For MgSnN2 (P3m1), the aim is to find the pressure at which the lattice parameter a comes to 3.3958 Å within 0.0080 Å. Calculations with PET-OMAD-S, carried out in UPET, settle the matter. The search is confined to the settings 0, 5, 10 and 20 GPa, since these are the only ones at which a run can be made.

The search opens with a run at 20 GPa, which gives 3.2984 Å.

It is known that pressure usually shortens the lattice parameters. With the current value too low, this fixes the side on which the search must continue, and the run with 5 GPa returned 3.3818 Å.

The last step went the right way but not far enough, so the next run goes further, to 0 GPa. It gives 3.4212 Å.

No available setting gives a result within the tolerance. The target 3.3958 Å falls between the results for the neighbouring settings 0 GPa and 5 GPa, yet both remain too far from it. Of these, 5 GPa comes closest, at 3.3818 Å. Interpolating linearly between them, the target would be reached near 3.2 GPa.